Take In2O3 (Pbcn). We change its share of In replaced by Sc until the formation energy is -3.64 eV/atom, within 0.10 eV/atom. The calculations are MACE-MPA-0, done in MACE 0.3.16. There are runs at 0, 25, 50, 75 and 100 %. Those are the only settings we can use.

The search begins at 0 %, which gives -1.70 eV/atom.
With the extreme setting yielding an excessive value in the first run, the remaining candidates all lie on a single side. The subsequent calculation at 25 % returns -2.17 eV/atom.
Right direction, too small a step. We push on to 50 %. The result is -2.65 eV/atom.
We moved toward the target but stopped short. The next run is at 75 %, further on. That gives -3.14 eV/atom.
Still short of the target, though moving the right way. At 100 % we get -3.64 eV/atom.
That is close enough to the target. The search took five runs.